### Finding the pressure that gives Sr2Cl2O (Cmmm) a target volume per atom

For Sr2Cl2O (Cmmm), we search for the pressure that gives a volume per atom of 22.164 Å³ within 0.100 Å³, using revPBE in SIESTA 5.4.2. For this question, the data set offers runs at 0, 1.5, 3 and 6 GPa and nowhere else.

A first run at 1.5 GPa returns 24.117 Å³. The current value is too high, and pressure lowers the volume per atom. The search therefore continues with 3 GPa, where it finds 23.394 Å³. The last two runs, joined by a straight line, point to about 5.6 GPa. The closest available setting, 6 GPa, gives 22.210 Å³. This value falls within the tolerance of the target, so the search ends here after three runs.